### Searching films that contain oxygen for a given electron affinity

The question is which of 14 films that contain oxygen has an electron affinity of 5.78 eV, within 0.10 eV. I calculated the electron affinity with PBE in GPAW, one candidate at a time. Before these calculations, the structures had been relaxed with r2SCAN, which is another method.

Here is the band gap for each candidate, taken from earlier calculations:

```
candidate,crystal structure,film,band gap (eV)
YVO4(001),I4_1/a,11.1 Å,2.62
Ta2O5(010),Cmmm,19.7 Å,0.80
HfO2(100),P4_2/nmc,3.5 Å,3.87
Zn2SnO4(010),Pbam,4.9 Å,1.66
TiO2(10-11),P6_222,7.8 Å,3.31
Au2O3(010),Fdd2,9.6 Å,0.27
TaNO(001),P2_1/c,10.3 Å,1.81
NaIO4(001),I4_1/a,14.7 Å,2.41
SiGeO4(100),P2_1,13.0 Å,1.38
ZrHfO4(100),Cmmm,13.7 Å,3.71
MgSb2O6(100),P4_2/mnm,7.0 Å,1.91
HfSnO4(100),C2/m,15.8 Å,1.77
SnO2(100),Pbcn,7.1 Å,1.32
SnSiO4(010),Cmmm,6.4 Å,1.73
```

What helps here is that, in earlier results for films that contain oxygen, a larger band gap has mostly come with a smaller electron affinity. So the band gap can guide which one to check.

The first candidate is SiGeO4(100), and its electron affinity comes out at 5.15 eV. Too low means going to a smaller band gap. For Ta2O5(010) (band gap 0.80 eV) the result is 4.79 eV. Ta2O5(010) went in the opposite direction to what the band gap suggested, so the band gap is only a rough guide. Since the result is below the target, I picked a crystal with a smaller band gap, Au2O3(010) with 0.27 eV, and got 5.77 eV. This crystal fits 5.78 eV, which means the search is over after three runs.